**The longitudinal speed of sound across crystals that contain carbon and the search for a chosen value**

Calculations with PBEsol in VASP 6.6.1 are used to search 13 crystals that contain carbon for one whose longitudinal speed of sound comes to 4.4 km/s, allowing a deviation of 0.1 km/s, with one candidate calculated at a time. As a starting point, the table below collects the volume per atom of each candidate, as obtained in earlier calculations.

```
candidate         volume per atom (Å³)
Lu3InC (Pm-3m)                    21.0
HfTi2C3 (P-3m1)                   10.7
VInC2 (R3m)                       13.6
HfNbC2 (P4/mmm)                   11.6
Hf2TiC2N (P-3m1)                  11.2
ZnCdC2N4 (P-3m1)                  11.8
Si5Sn2C (Cmm2)                    20.2
SrCaC2O6 (R-3)                    13.2
Nb4CN3 (Pm-3m)                    10.6
HfTaNbC3 (I4mm)                   11.3
V2AlC (R-3m)                      11.9
GeC (wurtzite)                    11.9
Zr3C2 (P-3m1)                     15.3
```

The choice of candidates is guided by earlier results for crystals that contain carbon, in which the longitudinal speed of sound is mostly lower where the volume per atom is larger.

1. The first crystal calculated is HfTaNbC3, which gives 7.1 km/s.
2. Because the value exceeds the target, Si5Sn2C is tried next, since its volume per atom of 20.2 Å³ is larger. It returns 6.0 km/s.
3. With the value too high, the next choice is Lu3InC, which has a larger volume per atom of 21.0 Å³ and gives 4.4 km/s.

With this result, the crystal in question is identified as the one that was sought, after three runs in total.